Problem: which of 11 crystals of space group C2/c has a density of 3.86 g/cm³, within 0.20 g/cm³? The density is calculated with CHGNet 0.3.0+D3(BJ) in the chgnet package, one candidate at a time.

The table below gives the known mean atomic mass of each candidate.

| candidate | mean atomic mass (u) |
|---|---|
| PbF4 | 56.6 |
| SnF4 | 38.9 |
| GeF4 | 29.7 |
| CF4 | 17.6 |
| ZnWO4 | 52.2 |
| GeO2 | 34.9 |
| LuNbO4 | 55.3 |
| CO2 | 14.7 |
| SiO2 | 20.0 |
| SiF4 | 20.8 |
| CdSe2O5 | 43.8 |

Among crystals of space group C2/c, a higher mean atomic mass has mostly gone with a higher density in earlier results. The search uses this as a guide. The first candidate is ZnWO4. Its density comes out at 7.31 g/cm³. Too high, so a lower mean atomic mass is chosen: GeF4, at 29.7 u. Result: 3.23 g/cm³. Linear estimate: mean atomic mass about 33.2 u. Nearest remaining candidate: GeO2, 34.9 u. Result: 3.92 g/cm³. The result is within the tolerance, so this is the crystal that was looked for.